### A crystal with the wanted formation energy among crystals that contain lanthanum

We looked for a crystal with a formation energy of -3.0658 eV/atom, give or take 0.1000 eV/atom, among 10 crystals that contain lanthanum. Candidates were calculated one by one with SevenNet-l3i5 in SevenNet 0.13.0.

We already have the mean atomic mass for all candidates, as shown here:

| candidate | structure | mean atomic mass (u) |
|---|---|---|
| LaMgScO4 | I4mm | 38.9 |
| La2AlRuO6 | P4/mmm | 50.2 |
| LaLuYScO6 | R3 | 54.4 |
| LaGaGe | I4_1md | 93.8 |
| LaScAl2O6 | Imm2 | 33.4 |
| LaZn2 | Imma | 89.9 |
| La2ScAlO6 | P4/mbm | 44.6 |
| La2AlBiO6 | R-3 | 61.0 |
| BaSrLa2Cu2B2O10 | P4 | 45.1 |
| LaMnZn2 | P4/mmm | 81.2 |

The choice is guided by earlier results for crystals that contain lanthanum, where the formation energy is mostly higher when the mean atomic mass is higher.

We start with LaMnZn2, which gives -0.0512 eV/atom. Since that is too high, we pick LaScAl2O6, whose mean atomic mass is lower at 33.4 u. Its result is -3.2108 eV/atom. Going by a linear estimate through the last two results, the target needs a mean atomic mass of about 35.6 u. Next is LaMgScO4, closest at 38.9 u, which gives -2.9577 eV/atom. After three runs, the search ends without a match. Going by the results so far and the rule behind the search, the crystal we want should have a mean atomic mass between 33.4 u and 38.9 u, but none of the untried candidates falls in that range. The nearest result was LaMgScO4's, at -2.9577 eV/atom.